The task: find, among 14 crystals that contain aluminium, a crystal whose elastic constant C11 is 281.35 GPa, within 10.00 GPa. Each candidate gets its own PBE calculation in VASP 6.6.1.

Previous calculations supply the formation energy for all candidates, which the table shows.

| candidate | formation energy (eV/atom) |
|---|---|
| AlGaIn2O6 (P-6m2) | −1.99 |
| Al4Sb2AsP (R3m) | −0.30 |
| AlInCu2S4 (P-3m1) | −0.52 |
| ScAlGa2N4 (P-42m) | −0.92 |
| LaYAl2O6 (P4/mmm) | −3.26 |
| HfAl2PbO6 (P4/mmm) | −2.49 |
| SrTiAl2O6 (P4/mmm) | −2.61 |
| HfAl2GeO6 (P4/mmm) | −2.38 |
| Al2TeC (R3m) | 0.03 |
| AlInO3 (R32) | −2.20 |
| ScAlN2 (R-3m) | −1.49 |
| AlCu2Ru (F-43m) | −0.15 |
| AlFe3 (Fm-3m) | −0.20 |
| AlP (zinc blende) | −0.63 |

Among crystals that contain aluminium, a higher formation energy mostly goes with a lower elastic constant C11, according to earlier results. This guides our next pick. The first candidate is HfAl2GeO6. It gives 366.78 GPa. Since the value lies above the target, we move to a higher formation energy and take AlGaIn2O6, at −1.99 eV/atom. It yields 269.28 GPa. Joining the last two results with a straight line, we expect the target near a formation energy of −2.04 eV/atom. The nearest candidate left is AlInO3, with −2.20 eV/atom. It yields 331.18 GPa. With a target of 281.35 GPa, the results and the search rule bound the formation energy below by −2.20 eV/atom and above by −1.99 eV/atom. No untried candidate lies within these bounds, so the search stops after three runs without a result. The closest result is that of AlGaIn2O6, 269.28 GPa.